The aim is to find the strain along [100] under uniaxial stress at which SiGe3 (P-4m2) has a density of 4.49 g/cm³, to within 0.01 g/cm³. Runs are made with PBE in GPAW 26.7.0. The available settings are -1.5, -0.75, 0, +0.75 and +1.5 %. Runs at other values are not possible.

We start at 0 % and obtain 4.44 g/cm³.

So far the result is too low. From physics we know that stretching a crystal usually lowers its density. Following that, the next run is at -1.5 %, which gives 4.49 g/cm³. This is within the tolerance, so the search stops here.